Runs with PBE0@PBE in GPAW 26.7.0 were carried out on Si3Ge (P3m1) to find the strain along [0001] under uniaxial stress that gives a minimum direct gap of 1.762 eV, within 0.010 eV. Prior to these calculations, all structures were relaxed with PBE. Runs are possible at -1.6, -0.8, 0, +0.8 and +1.6 % and at no other settings.

A first run was made at +1.6 %, giving 1.951 eV. The first run used an extreme setting and gave too high a value. The search can therefore proceed in one direction only, and +0.8 % is selected next. The result is 1.896 eV. According to a straight line through the last two points, the target lies at about -1.15 %. A run at the nearest setting, -0.8 %, yielded 1.760 eV. The result lies within the tolerance of the target, and no further runs are made. In total, three runs were required.